## Which value of the strain along [010] under uniaxial stress gives KLiTa2O6 (Pmm2) the required minimum direct gap

The task: find the strain along [010] under uniaxial stress at which KLiTa2O6 (Pmm2) has a minimum direct gap of 2.40 eV, give or take 0.01 eV. Each trial is a PBE calculation run in VASP 6.6.1. Keep in mind that results can be obtained for -1.6, -0.8, 0, +0.8 and +1.6 % only, so those are the settings we can check.

Run one is at 0 % and yields 2.31 eV.

The value is below the target, but a single run does not show the direction. A second run at -0.8 % gives 2.35 eV.

Drawing a straight line through the last two points, we expect the target near -1.80 %. We run the closest setting, -1.6 %, and get 2.40 eV.

We are within the tolerance now, and the search stops.